### Adjusting share of Se replaced by Te to reach a target density in CdSe (zinc blende)

This search looks for the share of Se replaced by Te that brings the density of CdSe (zinc blende) to 5.453 g/cm³ within 0.007 g/cm³. All runs use PBE in Quantum ESPRESSO. For now, the runs are limited to the settings 0, 25, 50, 75 and 100 %.

Starting at 100 %, the calculation gives 5.471 g/cm³. Starting from an end setting gave a result that is too high. The search therefore proceeds in the one direction left open, to 50 %, where the result is 5.426 g/cm³. Next, 75 % is chosen as the setting nearest to 80 %, where a straight line through the last two runs meets the target. It gives 5.453 g/cm³. This lies within the tolerance, so the search ends here.